Calculations with PBE in GPAW 26.7.0 locate the strain along [111] under uniaxial stress that brings the mean nearest-neighbour distance of SrTiO3 (cubic perovskite) to 2.137 Å, within 0.001 Å. The computed data cover only the settings -3, -1.5, 0, +1.5 and +3 %.

A first calculation at 0 % yields 2.135 Å.

It is known that stretching a crystal usually moves its atoms apart. As the value obtained so far is too low, +1.5 % is chosen next and yields 2.137 Å. This is within the tolerance of the target, and the search ends.